Target electron affinity among films that contain oxygen

Which of 12 films that contain oxygen has an electron affinity of 1.74 eV, within 0.10 eV? The electron affinity is calculated with LDA in CP2K 2026.2, one candidate at a time. Before these calculations, the structures were relaxed using r2SCAN.

Band gap for each candidate, from earlier calculations:

| candidate | crystal structure | film | band gap (eV) |
|---|---|---|---|
| CdHClO(11-20) | P6_3mc | 7.3 Å | 2.83 |
| LaSO(110) | Cmce | 8.0 Å | 1.79 |
| LaVO4(110) | I4_1/amd | 5.3 Å | 3.21 |
| TiO2(001) | C2/m | 6.3 Å | 2.41 |
| V2Mn2O7(010) | C2/m | 12.8 Å | 0.45 |
| La2SO2(10-11) | P-3m1 | 6.2 Å | 3.02 |
| MgTiO3(0001) | R-3 | 4.6 Å | 3.36 |
| GaAgO2(11-20) | R-3m | 9.0 Å | 0.64 |
| LaCO(010) | C2/m | 4.0 Å | 3.52 |
| MgO(110) | rock salt | 6.0 Å | 1.83 |
| Ti2N2O(010) | Cc | 10.2 Å | 1.56 |
| V2O5(010) | Pmmn | 11.6 Å | 1.07 |

Among films that contain oxygen, a larger band gap has mostly gone with a smaller electron affinity in earlier results, and the choice follows this.

1. For V2O5(010), tried first, the electron affinity comes out at 5.82 eV.
2. Above the target, so a larger band gap is needed: LaCO(010), at 3.52 eV, gives 1.67 eV.

So this crystal is the one sought.